Selecting from crystals that contain yttrium by density

Which of 12 crystals that contain yttrium has a density of 6.18 g/cm³, within 0.09 g/cm³? The density is calculated with SevenNet-0+D3(BJ) in SevenNet 0.13.0, one candidate at a time.

The candidates and their known mean atomic masses:

<table>
<tr><th>candidate</th><th>structure</th><th>mean atomic mass (u)</th></tr>
<tr><td>Y6ScInN8</td><td>R-3m</td><td>50.3</td></tr>
<tr><td>LaYAl2O6</td><td>R32</td><td>37.8</td></tr>
<tr><td>YAl2N3</td><td>Cmc2_1</td><td>30.8</td></tr>
<tr><td>La3YZr4O14</td><td>R-3m</td><td>49.8</td></tr>
<tr><td>YScAl2O6</td><td>P-3m1</td><td>28.4</td></tr>
<tr><td>YScGaN3</td><td>P3m1</td><td>40.9</td></tr>
<tr><td>LaY3Zr4O14</td><td>R-3m</td><td>45.2</td></tr>
<tr><td>Y2AlIn2N5</td><td>R-3m</td><td>50.4</td></tr>
<tr><td>Y3Al2In3N8</td><td>Cm</td><td>48.6</td></tr>
<tr><td>YScAl2O6</td><td>I-42m</td><td>28.4</td></tr>
<tr><td>YScAl2N4</td><td>P2/m</td><td>30.5</td></tr>
<tr><td>Y4Zr3HfO14</td><td>R-3m</td><td>46.9</td></tr>
</table>

The choice is guided by earlier results for crystals that contain yttrium: where the mean atomic mass is higher, the density is mostly higher as well. The search starts with Y4Zr3HfO14, which gives 5.88 g/cm³. That is too low, so a crystal with a higher mean atomic mass is next: Y6ScInN8, at 50.3 u. It gives 6.03 g/cm³. The result falls short, so the search moves to a higher mean atomic mass: Y2AlIn2N5 (50.4 u) yields 6.73 g/cm³. No match found. The expected mean atomic mass runs from 50.3 u to 50.4 u, based on the results so far and the search rule. No untried candidate lies in this interval. The nearest result was that of Y6ScInN8, at 6.03 g/cm³.